**Pressure required for a target lattice parameter a in GeSb2Se4 (I-4m2)**

The question was at which pressure the lattice parameter a of GeSb2Se4 (I-4m2) reached 5.6154 Å, within 0.0020 Å. It was answered with LDA calculations in VASP. Runs were available for 0, 0.5, 1 and 1.5 GPa, and only for these.

At 1 GPa, the starting point, the result was 5.5881 Å.

0 GPa was run next and gave 5.6146 Å. It lay on the side indicated by physics, since pressure usually shortens the lattice parameters and the value so far had been too low.

With this the target of 5.6154 Å was met within the tolerance, and the search stopped.